Which of 10 crystals of space group P321 has a density of 9.186 g/cm³, within 0.300 g/cm³? We calculate the density for one candidate at a time, with SevenNet-0 in SevenNet. The table gives the known mean atomic mass of each candidate.

| candidate | mean atomic mass (u) |
|---|---|
| W2Mo4Si3C3 | 72.65 |
| SnSiO4 | 35.13 |
| Zr3Nb3Hg2 | 119.20 |
| Ba3NbGa3Si2O14 | 43.23 |
| Ba3VGa3Si2O14 | 41.40 |
| ZrSiO4 | 30.55 |
| Co7Rh3Ru2 | 76.95 |
| LiCu2F6 | 27.56 |
| Ba3TaGa3Si2O14 | 47.06 |
| SiGeO4 | 27.45 |

Earlier data on crystals of space group P321 show a trend. Those with a higher mean atomic mass mostly also have a higher density. We let this trend guide the search.

We start with LiCu2F6. The result is 4.185 g/cm³. The result lies below the target. The next candidate needs a higher mean atomic mass. We take Co7Rh3Ru2 (76.95 u) and get 10.385 g/cm³. The linear estimate gives a mean atomic mass of about 67.40 u. Of the crystals left, W2Mo4Si3C3 lies nearest, at 72.65 u. We get 9.343 g/cm³. This is within the tolerance of the target, and the search stops after three runs.